# Target density within a set of crystals of four elements

Goal: find which of 16 crystals of four elements has a density of 8.4 g/cm³, within 0.4 g/cm³. Candidates are calculated one at a time with LDA in VASP.

The candidates and their known mean atomic masses are listed below.

```
candidate            mean atomic mass (u)
FeCoIrSi (F-43m)                     83.8
Al2GaInP4 (P3m1)                     45.3
Na2AlAuCl6 (P4/mmm)                  48.3
ScCdS2Cl (P2/m)                      51.4
BaCaPt3O8 (R3m)                      68.5
HfReSe2S2 (P-6m2)                    97.8
AgAu3PtIr (P4mm)                    181.0
Ba2TaFeO6 (P4/mmm)                   60.7
TiNbCN (I4_1md)                      41.7
Al2Cu2Se3S (C2)                      56.3
AlIn3Sb3N (R3m)                      93.8
Li2S3N2O3 (C2)                       18.6
KTlTeCl6 (P4_2/mmc)                  64.9
B6AsP2N3 (P31m)                      20.3
BaCdAsF (P4/nmm)                     85.9
FeCoNiPt (P4mm)                      92.1
```

Earlier results show that for crystals of four elements the mean atomic mass and the density mostly rise together: a higher mean atomic mass, a higher density. The choice follows this rule.

The first calculation, for Al2Cu2Se3S, gives 4.7 g/cm³. Too low. We move to a higher mean atomic mass and take BaCdAsF (85.9 u), which gives 6.6 g/cm³. Linear estimate from the last two results: mean atomic mass about 113.9 u. Nearest remaining: HfReSe2S2, with 97.8 u, giving 8.1 g/cm³. With the target, 8.4 g/cm³, met, this is the crystal sought. The search ends after three runs.